Selecting one of the crystals of three elements by its mean nearest-neighbour distance

We want a crystal among 12 crystals of three elements whose mean nearest-neighbour distance is 2.14 Å to within 0.02 Å. Each candidate is calculated separately with MACE-MPA-0 in MACE.

The mean atomic mass of each candidate is known in advance and given below.

| candidate | structure | mean atomic mass (u) |
|---|---|---|
| MnFeB2 | Pmc2_1 | 33.10 |
| Mg4Bi2O | I4/mmm | 75.88 |
| AlIn2As3 | P3m1 | 80.23 |
| ZrTi3Si4 | Cmc2_1 | 43.40 |
| Mg5ZnO6 | P31m | 23.57 |
| Mg3Zn5O8 | Amm2 | 32.99 |
| La2Ag3Pt3 | Amm2 | 148.33 |
| ZnGeO2 | P3m1 | 42.50 |
| Cd2CuO3 | Immm | 56.06 |
| ZnCd5O6 | Cm | 60.29 |
| GaIn2N3 | Imm2 | 56.90 |
| LiIn2Cu3 | P6_3/mmc | 71.20 |

Earlier calculations on crystals of three elements show mean atomic masses and mean nearest-neighbour distances rising mostly together: a higher mean atomic mass tends to come with a larger mean nearest-neighbour distance. The search relies on this. The first calculation, for GaIn2N3, gives a mean nearest-neighbour distance of 2.04 Å. The value is too low. Moving to a higher mean atomic mass, we take LiIn2Cu3, whose mean atomic mass is 71.20 u, and obtain 2.56 Å. A linear estimate from the last two results places the target near a mean atomic mass of 59.65 u. The closest candidate left is ZnCd5O6, at 60.29 u, which yields 2.20 Å. No untried candidate has a mean atomic mass between 56.90 u and 60.29 u, which is where the results and the search rule place the wanted crystal. The search therefore stops here. Of all results, the one for ZnCd5O6 came closest, with 2.20 Å.